Target: a net spin moment per atom of 0.85 μB within 0.05 μB, among 14 crystals that contain manganese. Each candidate is calculated in turn with PBE in FLEUR MaX-R8.1. Geometries come from a prior relaxation with LDA.

Earlier calculations give the following values of density of states near the Fermi level for the candidates:

| candidate | structure | DOS within 0.2 eV of the Fermi level (states/eV per atom) |
|---|---|---|
| MnPd3 | Cu3Au type | 0.961 |
| MnRh | CsCl type | 0.725 |
| Mn2Al2SnPb | P4mm | 0.623 |
| Mn2CoPd | Pmmm | 1.463 |
| MnSi | P2_13 | 0.657 |
| MnCrGa2 | Heusler | 0.594 |
| MnIr | P4/mmm | 0.921 |
| MnSiSb2 | P3m1 | 0.480 |
| MnFe | CsCl type | 1.044 |
| Mn2FeCo | Pmmm | 1.262 |
| Mn6ZnGeC2 | P4/mmm | 0.721 |
| LaMn2BiSb | P3m1 | 0.594 |
| MnAl2Ni | P4/mmm | 0.420 |
| MnFeCo3Pd3 | Pmmm | 1.120 |

In earlier results for crystals that contain manganese, the net spin moment per atom is mostly larger where the density of states near the Fermi level is higher. Candidates are chosen accordingly.

First candidate: MnRh, giving 2.01 μB.

Since the value is too high, the search moves to a lower density of states near the Fermi level: MnAl2Ni (0.420 states/eV per atom), giving 0.50 μB.

A linear estimate from the last two results places the target near a density of states near the Fermi level of 0.491 states/eV per atom. The closest remaining candidate is MnSiSb2, at 0.480 states/eV per atom, giving 0.83 μB.

The value falls inside the tolerance, so the search stops with this crystal.